# Finding the right share of Ge replaced by Zr for a chosen formation energy in SiGeO4 (P2)

We look for the share of Ge replaced by Zr that gives SiGeO4 (P2) a formation energy of -2.224 eV/atom, within 0.040 eV/atom. Each run is a PBEsol calculation in the unnamed plane-wave code. Runs were possible at a fixed set of settings only. These were 0, 33.3, 66.7 and 100 %.

At 66.7 %, the calculation gives -2.790 eV/atom.

This falls short of the target. A single run cannot show the trend, so we test 33.3 %. It gives -2.500 eV/atom.

A straight line through the last two runs hits the target at about 2 %. The nearest available setting is 0 %. It gives -2.245 eV/atom.

That is within the tolerance, and the search ends.